G0W0@PBE calculations in VASP, one candidate at a time, are used to find which of 14 crystals with the rock-salt structure has a band gap of 10.40 eV to within 0.30 eV. Geometry relaxation was done separately, with PBE. The mean atomic mass is already known for every candidate:

| candidate | mean atomic mass (u) |
|---|---|
| AgBr | 93.89 |
| BaTe | 132.47 |
| CsF | 75.95 |
| RbCl | 60.46 |
| SrTe | 107.61 |
| MgO | 20.15 |
| TlI | 165.64 |
| SrSe | 83.30 |
| AgI | 117.39 |
| TlCl | 119.91 |
| TlBr | 142.14 |
| MgTe | 75.95 |
| NaF | 20.99 |
| NaBr | 51.45 |

For crystals with the rock-salt structure, earlier results link mean atomic mass and band gap: where the mean atomic mass is higher, the band gap is mostly smaller. This sets the order of the search.

Starting with RbCl: 7.68 eV. Too low, so a crystal with a lower mean atomic mass is next: NaF (mean atomic mass 20.99 u). It gives 10.34 eV. This crystal meets the target within the tolerance. The search stops here.